Tuning the volume per atom of Li2NbCo3O8 (R-3m) by strain along [1-100] under uniaxial stress

Using PBE in VASP 6.6.1, we search for the strain along [1-100] under uniaxial stress at which Li2NbCo3O8 (R-3m) has a volume per atom of 9.73 Å³, to within 0.01 Å³. Calculations are available only at -3, -2, -1 and 0 %.

At -1 %, the first calculation yields 9.81 Å³. It is known that stretching a crystal usually gives it more volume. As the result was too high, the search moved to -2 % and obtained 9.77 Å³. A straight line through the two most recent points meets the target near -3.0 %. The run at -3 %, the nearest possible setting, yields 9.73 Å³. This result lies within the tolerance, which ends the search after three runs.